This search looks for the biaxial strain in the (0001) plane that gives MgZnGe2O6 (R3) a minimum direct gap of 4.608 eV, within 0.030 eV. Each run is a calculation with mBJ in VASP. A separate method, PBEsol, was used to relax the structures first. The calculations could be run only at -2, -1, 0, +1 and +2 %.

We start at 0 %. The result is 4.962 eV.

So far the value is too high. To learn which way to move, we also run at -1 %. That gives 5.117 eV.

Drawing a straight line through the last two results points to about +2.3 %. The closest setting we can use is +2 %. It gives 4.625 eV.

That is within the tolerance, so the search ends here.